### Biaxial strain in the (100) plane needed for a given maximum zone-centre phonon frequency without LO shift in Al4SbAs3 (Pmm2)

This search varies the biaxial strain in the (100) plane for Al4SbAs3 (Pmm2). The target is a maximum zone-centre phonon frequency without LO shift of 370.0 cm⁻¹, give or take 0.5 cm⁻¹. The calculations use PBE in GPAW. The runs are limited to -2.4, -1.6, -0.8 and 0 %.

At 0 %, the first run yields 363.4 cm⁻¹. The first run sat at the edge of the available settings. Its value came out too low. All remaining candidates lie on one side, and -0.8 % is next. It yields 366.8 cm⁻¹. By a linear estimate, the target lies at about -1.55 %. The next run is at -1.6 %, the nearest available setting. It yields 369.9 cm⁻¹. This falls within the tolerance of the target value, 370.0 cm⁻¹. The search ends after three runs.